Locating a target density for SiGeO4 (Cmmm) by scanning the biaxial strain in the (001) plane

For SiGeO4 (Cmmm), the biaxial strain in the (001) plane giving a density of 5.240 g/cm³ within 0.010 g/cm³ is sought through rigid-ion Morse calculations in LAMMPS. Within this study, simulations are restricted to -1.5, -0.75, 0, +0.75 and +1.5 %.

Initially, at 0 %, the value is 5.141 g/cm³. Physical reasoning sets the next step: stretching a crystal usually lowers its density. As the value is too low, the search continues at −1.5 % and obtains 5.238 g/cm³. The result agrees with the target of 5.240 g/cm³ within the tolerance, and the search is complete.